Searching crystals of space group P-6m2 for a target maximum zone-centre phonon frequency without LO shift

Here the aim was a maximum zone-centre phonon frequency without LO shift of 1354 cm⁻¹, within 30 cm⁻¹, among 13 crystals of space group P-6m2. Each candidate was calculated in turn at the r2SCAN+rVV10 level in VASP. The table below lists the known mean atomic mass of each candidate.

| candidate | mean atomic mass (u) |
|---|---|
| GaInS2 | 62 |
| BN | 12 |
| MoSeS | 69 |
| GePbC2 | 76 |
| InTe | 121 |
| WSnS4 | 72 |
| BP | 21 |
| PtMoTe4 | 134 |
| MoSnS4 | 57 |
| BAs | 43 |
| InBPN | 43 |
| BSb | 66 |
| AlBPN | 21 |

In earlier results for crystals of space group P-6m2, those with a higher mean atomic mass were mostly found to have a lower maximum zone-centre phonon frequency without LO shift, and the candidates were selected accordingly. We began with BSb, whose maximum zone-centre phonon frequency without LO shift comes out as 733 cm⁻¹. Being too low, the value calls for a lower mean atomic mass. For BN, with 12 u, the result is 1367 cm⁻¹. No other candidates were needed, because this crystal meets the target of 1354 cm⁻¹ within the tolerance.